This search goes through 13 crystals that contain tellurium looking for a transverse speed of sound of 2.211 km/s (tolerance 0.040 km/s). Each candidate is calculated on its own, using r2SCAN+rVV10 in VASP.

Earlier calculations give the volume per atom for all candidates, collected in this table.

| candidate | volume per atom (Å³) |
|---|---|
| MgCdHgTe3 (P3m1) | 34.4 |
| HgCdTe2 (P4/mmm) | 27.8 |
| HgTe (zinc blende) | 35.0 |
| HgTe (wurtzite) | 35.0 |
| PbTe (rock salt) | 34.2 |
| Sn3Te2Se (P-3m1) | 30.1 |
| MgSnTe2 (P4/mmm) | 29.1 |
| VTe2 (Pa-3) | 25.7 |
| HgPbTe2 (P4/mmm) | 31.1 |
| EuTe (rock salt) | 34.2 |
| Ge3Te2Se (P3m1) | 25.6 |
| PtTeSe (P3m1) | 22.7 |
| CdTe (wurtzite) | 34.7 |

Among crystals that contain tellurium, a larger volume per atom mostly goes with a lower transverse speed of sound in earlier results. We use that to guide the choice. The first run is MgCdHgTe3, giving 1.521 km/s. Below target. Next is VTe2, with a smaller volume per atom (25.7 Å³). Result: 2.605 km/s. A straight line through the last two results puts the target at a volume per atom of about 28.9 Å³. Of those left, MgSnTe2 (29.1 Å³) is closest, and it gives 2.307 km/s. From a straight line through the last two results, we'd want a volume per atom near 30.2 Å³. Sn3Te2Se comes nearest (30.1 Å³) and gives 2.216 km/s. This one fits 2.211 km/s within the tolerance, so the search ends here after four runs.